Calculations with LDA in ABINIT were made, one candidate at a time, to find which of 9 crystals that contain indium had a formation energy of -2.59 eV/atom within 0.07 eV/atom.

The candidates, with their mean nearest-neighbour distance from earlier calculations, were as follows.

| candidate | structure | mean nearest-neighbour distance (Å) |
|---|---|---|
| ZnIn2Se4 | I-4 | 2.4734 |
| InNiBi | half-Heusler | 2.7176 |
| InNiSb | half-Heusler | 2.6523 |
| ZnIn2Te4 | I-4 | 2.6655 |
| Al2InP2N | I-4m2 | 2.1816 |
| GaIn2BiO6 | R3 | 2.0505 |
| In3P2N | I-4m2 | 2.3545 |
| Ga5InN6 | P3m1 | 1.9375 |
| AlInO3 | R3c | 1.9128 |

For crystals that contain indium, a larger mean nearest-neighbour distance had mostly gone with a higher formation energy in earlier results, and this was used to decide which candidate to try.

1. For InNiBi, the first candidate, the formation energy came out as -0.06 eV/atom.
2. Too high, so the search moved to a smaller mean nearest-neighbour distance, choosing Ga5InN6 at 1.9375 Å. It gave -0.68 eV/atom.
3. The value was above the target. A smaller mean nearest-neighbour distance was needed, and AlInO3, at 1.9128 Å, gave -2.63 eV/atom.

The crystal sought had been found, after three runs.